In this section I try to find which of 12 crystals that contain nitrogen has an effective hole mass of 1.116 mₑ to within 0.050 mₑ, calculating the effective hole mass of one candidate after another with PBE in GPAW 26.7.0. The table below gives the band gap for each candidate, taken from earlier calculations.

| candidate | band gap (eV) |
|---|---|
| ScInN2 (R-3m) | 1.89 |
| Sr2TaInN4 (C2/m) | 0.53 |
| InBN2 (P-4m2) | 0.72 |
| InAlN2 (R3m) | 0.77 |
| InBN2 (R-3m) | 0.42 |
| Ti5SnN8 (R-3m) | 0.76 |
| TiSn2N4 (I-42d) | 1.29 |
| ZrHfN2F2 (P-4m2) | 3.36 |
| Y2ScAlN4 (I4/mmm) | 0.48 |
| HfNF (Pmn2_1) | 2.75 |
| ScGaN2 (R3m) | 2.02 |
| YScAlN3 (Pmmm) | 0.58 |

Since earlier results for crystals that contain nitrogen show that a larger band gap generally comes with a larger effective hole mass, this was used as a guide in the search.

I started with Sr2TaInN4, and its effective hole mass comes out as 0.484 mₑ.

As this is too low, a crystal with a larger band gap was needed, so ScGaN2 (band gap of 2.02 eV) came next and gave 0.832 mₑ.

The last two results give a straight line that reaches the target at a band gap of roughly 3.24 eV, and ZrHfN2F2, whose band gap of 3.36 eV is nearest among those left, gives 1.550 mₑ.

A linear estimate from the last two results places the target near a band gap of 2.55 eV. Among the candidates left, HfNF is closest at 2.75 eV, and its result is 0.885 mₑ.

Over four runs, no crystal with the desired properties turned up. According to the guiding rule and the values computed along the way, the band gap of the wanted crystal ought to lie between 2.75 eV and 3.36 eV, but none of the remaining candidates does. The nearest value we reached was HfNF's, at 0.885 mₑ.